**Finding the pressure that gives Sc2GeTe2Se2 (R-3m) a chosen mean nearest-neighbour distance**

I want to find the pressure at which Sc2GeTe2Se2 (R-3m) has a mean nearest-neighbour distance of 2.6393 Å, within 0.0010 Å. For this I use LDA in CP2K. The runs I have available cover 0, 1, 2, 3 and 4 GPa and nothing in between.

I begin at 3 GPa, which gives 2.6221 Å. The current result is too low. I use the fact that pressure usually brings the atoms closer together, so 1 GPa is the natural next step. It gives 2.6329 Å. Drawing a straight line through the last two results, I expect the target near -0.2 GPa. I take the closest available setting, 0 GPa, and get 2.6393 Å. This is close enough to the target of 2.6393 Å, and the search ends after three runs.